At which thickness of a film with (11-20) faces does the work function of ZrTiN2 (R-3m) reach 2.84 eV, within 0.02 eV? Calculations with PBEsol in Quantum ESPRESSO 7.5 answer this question. Calculations can only be run at 4.7, 6.2, 7.8 and 9.3 Å.

With the first setting, 6.2 Å, the value is 2.98 eV.

One run leaves the direction open, and the value is too high. The second run, at 7.8 Å, gives 2.83 eV. With this, the search is complete after two runs.